Our target is a maximum zone-centre phonon frequency without LO shift of 195 cm⁻¹, with a tolerance of 30 cm⁻¹, somewhere among 11 crystals of space group P4/mmm. We calculate the candidates one by one with PBE in GPAW.

To guide the choice, here is the mean atomic mass of every candidate, known before the search.

```
candidate,mean atomic mass (u)
Ni2HgSi,86.52
YHF2,31.98
HfTiPb2O6,73.68
ZrAlC2,35.56
TaNb,136.93
NaBiS2,74.02
RbGeIBr2,88.96
TaCu2Ru,102.28
Al5Ni,32.27
CsNaTa2O6,61.38
Ge2SeS,64.07
```

Earlier results for crystals of space group P4/mmm show that those with a higher mean atomic mass mostly have a lower maximum zone-centre phonon frequency without LO shift. This guides which candidate to try next.

Our first calculation, for Al5Ni, gives a maximum zone-centre phonon frequency without LO shift of 306 cm⁻¹.

Too high, so we choose a higher mean atomic mass. The next candidate is ZrAlC2 (35.56 u), which gives 639 cm⁻¹.

Against the rule of thumb, ZrAlC2 takes us further from the target. Clearly other factors matter besides the mean atomic mass, so the search continues. Since the value is too high, we pick HfTiPb2O6, whose mean atomic mass is higher at 73.68 u. The calculation gives 725 cm⁻¹.

Here the rule of thumb fails: the result for HfTiPb2O6 lies further from the target. The mean atomic mass is only part of the picture, and the search continues. Since the value is too high, we pick TaCu2Ru, whose mean atomic mass is higher at 102.28 u. The calculation gives 228 cm⁻¹.

Since the value is too high, we pick TaNb, whose mean atomic mass is higher at 136.93 u. The calculation gives 182 cm⁻¹.

Since this matches 195 cm⁻¹ within the tolerance, the search ends with this crystal.